## Finding the biaxial strain in the (0001) plane that gives MoB2 (P6/mmm) the wanted mean nearest-neighbour distance

To find the biaxial strain in the (0001) plane that brings the mean nearest-neighbour distance of MoB2 (P6/mmm) to 1.942 Å, within a tolerance of 0.002 Å, a sequence of r2SCAN calculations was run with VASP 6.6.1. Because runs can be performed only at -3, -2, -1 and 0 %, the discussion that follows is confined to these settings.

A calculation at -3 % provides the starting value of 1.929 Å.

The result so far was too low, and since stretching a crystal usually moves its atoms apart, the next run used -2 %, which gave 1.941 Å. This value is within the tolerance of the target, so no further runs were needed, and the search was complete after two runs.